The question here is simple: which biaxial strain in the (001) plane gives Si2GeC (I-42d) a band gap of 0.823 eV, to within 0.030 eV? We answer it step by step with GLLB-SC calculations in GPAW. Before these calculations, the crystal structures were relaxed with a different method, r2SCAN. Each calculation has to use one of the settings listed here: -1, 0, +1 and +2 %.

The first run, at 0 %, gives 1.040 eV. Too high, then. One run alone does not show the direction, so we also run at +1 %, which gives 0.821 eV.

That is close enough to the target of 0.823 eV, and we can stop. Interpolating between the runs we have made, exactly 0.823 eV corresponds to about +0.99 %.